# A search among crystals with the Heusler structure for a crystal with a given linear thermal expansion coefficient at 300 K

We look for a crystal among 15 crystals with the Heusler structure whose linear thermal expansion coefficient at 300 K is 34 ×10⁻⁶/K, to within 1 ×10⁻⁶/K. Each candidate is calculated separately with PET-OMAD-S, using UPET. The following table gives, for each candidate, the shear modulus as found in earlier calculations.

| candidate | shear modulus (GPa) |
|---|---|
| Ni2AgSn | 33 |
| HfInPd2 | 40 |
| TiAlCu2 | 50 |
| YPd2Sn | 27 |
| LuZrRu2 | 68 |
| ScAlCu2 | 45 |
| LiAl2Ir | 55 |
| ScInCu2 | 46 |
| ScGaPd2 | 27 |
| ScGaCu2 | 35 |
| Al2CoCu | 57 |
| Li2MgTl | 19 |
| Zn2AgAu | 26 |
| ScPd2Sn | 37 |
| ZrNi2Sn | 48 |

For crystals with the Heusler structure, earlier results indicate that the linear thermal expansion coefficient at 300 K is mostly smaller when the shear modulus is higher. The next candidate is chosen with this in mind.

We start with LiAl2Ir and obtain a linear thermal expansion coefficient at 300 K of 11 ×10⁻⁶/K.

The value falls short of the target. A candidate with a lower shear modulus is Li2MgTl (19 GPa), and its result is 34 ×10⁻⁶/K.

The search is complete: this is the crystal we were after, found after two runs.